To establish the strain along [001] under uniaxial stress that gives LiF (rock salt) a mean nearest-neighbour distance of 1.9751 Å, within 0.0008 Å, a series of r2SCAN calculations is run in VASP. Calculations are available only at 0, +1, +2 and +3 %.

A first calculation at 0 % yields 1.9873 Å. A value that is too high at the very edge of the range leaves only one direction open. Accordingly, +1 % is tried next, with a result of 1.9824 Å. The direction of the last step was correct, but its size was not sufficient. A run further on, at +2 %, yields 1.9778 Å. A linear estimate from the last two runs places the target at about +2.6 %. The run is made at +3 %, the nearest available setting, and gives 1.9737 Å. Although 1.9751 Å lies between the results for +2 % and +3 %, which are adjacent among the available settings, both results lie outside the tolerance. The best available setting is therefore +3 %, with 1.9737 Å. Linear interpolation between the two gives approximately +2.7 % as the point where the target would be met.

The table below summarises every run described above, in the sequence in which it was performed.

```
strain (%)  mean nearest-neighbour distance (Å)
0                                        1.9873
1                                        1.9824
2                                        1.9778
3                                        1.9737
```